The aim is the share of Ta replaced by V that brings the density of states near the Fermi level of TaC (rock salt) to 0.558 states/eV per atom within 0.008 states/eV per atom. The calculations use PBEsol in FLEUR MaX-R8.1. Prior to these calculations, the structures were relaxed with r2SCAN. Calculations are available only at 0, 25, 50, 75 and 100 %.

A first run at 0 % returns 0.316 states/eV per atom.

Starting from an extreme setting, the first run fell short of the target. With one side of the range excluded, 25 % was chosen next and gave 0.447 states/eV per atom.

Drawing a straight line through the last two results gives about 46 % for the target. At 50 %, the nearest setting available, the result is 0.507 states/eV per atom.

A straight line through the last two runs reaches the target at about 71 %. The nearest available setting, 75 %, gives 0.542 states/eV per atom.

The last step went the right way, yet not far enough. A further run at 100 % gives 0.561 states/eV per atom.

This result lies within the tolerance, which ends the search after five runs.

Interpolation between the runs places the exact value of 0.558 states/eV per atom at about 96.1 %.